At which share of Ga replaced by B does the lattice parameter a of AlGa2InP4 (Amm2) reach 3.580 Å, within 0.020 Å? Calculations with r2SCAN in VASP 6.6.1 answer this. Runs are possible only at 0, 25, 50, 75 and 100 %.

A first calculation at 100 % returns 3.536 Å. Too low: that was the outcome of the first run, made at the end of the available range. With the search now confined to one side, 50 % is tried next and gives 3.745 Å. With the target between the values at 50 % and 100 %, the next run at 75 % gives 3.634 Å. No setting meets the tolerance. The neighbouring settings 75 % and 100 % bracket the target of 3.580 Å, but neither result lies close enough. Closest is 100 %, at 3.536 Å. A straight line between the two results reaches the target at about 89 %.